Using PBE0@PBE in GPAW, I vary the biaxial strain in the (001) plane until the minimum direct gap of Zn3SiO5 (P4/nmm) is 4.26 eV to within 0.01 eV. Geometries: relaxed earlier with PBE, then kept fixed for these calculations. The settings open to me are -1, -0.5, 0, +0.5 and +1 %, and nothing else.

First setting tried: 0 %. Result: 4.19 eV.

Below target. One run is not enough to choose a direction, so next is +0.5 %, giving 4.15 eV.

The linear estimate from the last two runs is about -0.87 %. I used -1 %, the closest setting, and got 4.25 eV.

That matches 4.26 eV within tolerance. Done.